### Matching a wanted maximum zone-centre phonon frequency without LO shift within crystals of three elements

Using HSE06 in the unnamed code, we calculate the maximum zone-centre phonon frequency without LO shift of 11 crystals of three elements one after the other until one of them comes within 20.00 cm⁻¹ of 353.18 cm⁻¹.

From earlier calculations, the mean nearest-neighbour distance of each candidate is already known. The values are listed below.

```
candidate        mean nearest-neighbour distance (Å)
TiSiC2 (P-4m2)                                 1.938
HfCu2P2 (P-3m1)                                2.389
SiPbO4 (F-43m)                                 1.671
SrTiO3 (I4/mcm)                                2.097
TiSiO4 (F-43m)                                 1.646
SiGeO4 (F-43m)                                 1.621
CaTiO3 (I4/mcm)                                2.037
Ti4C3N (Pm-3m)                                 2.139
ScWO4 (Cmmm)                                   1.965
HfSiC2 (P-4m2)                                 1.996
ZrSiC2 (P-4m2)                                 2.000
```

In crystals of three elements, as earlier results show, the maximum zone-centre phonon frequency without LO shift mostly decreases as the mean nearest-neighbour distance becomes larger. This served as our guide in the search.

For TiSiC2, the first candidate, the calculated maximum zone-centre phonon frequency without LO shift is 792.87 cm⁻¹. Too high, so we move to a larger mean nearest-neighbour distance. The candidate HfCu2P2 has 2.389 Å and gives 351.43 cm⁻¹. This is within the tolerance of the target value, so this crystal is the one we wanted and no further candidates need to be checked.